## Search among crystals that contain zinc for a specified volume per atom

This section searches 12 crystals that contain zinc for one with a volume per atom of 21.1 Å³ within 0.7 Å³. Each candidate's volume per atom is calculated in turn with PBE, using VASP.

The table below lists the known mean atomic mass of each candidate.

```
candidate            mean atomic mass (u)
Mg2ZnO3 (P-4m2)                        27
Zn2CdSeS2 (P-4m2)                      64
Mg2ZnSe2S (P6/mmm)                     51
Zn2Br3 (P-3m1)                         74
LiMgZn3Cu4Si3 (P1)                     47
Cu2ZnSnSe4 (I-4)                       78
Zn2SnO (P-6m2)                         66
ZnGe2N4 (Imm2)                         38
Zn2Sb (cubic Laves)                    84
Zn4S3O (I-42m)                         47
ZnSn (CsCl type)                       92
Zn4O (P31m)                            56
```

Among crystals that contain zinc, a higher mean atomic mass has mostly gone with a larger volume per atom in earlier results. This trend is used to choose which candidate to try.

A first calculation, for LiMgZn3Cu4Si3, returns 14.5 Å³. With the value below the target, a candidate with a higher mean atomic mass is needed, and Zn2SnO (66 u) gives 21.2 Å³. This is the crystal that was sought, and the search ends here.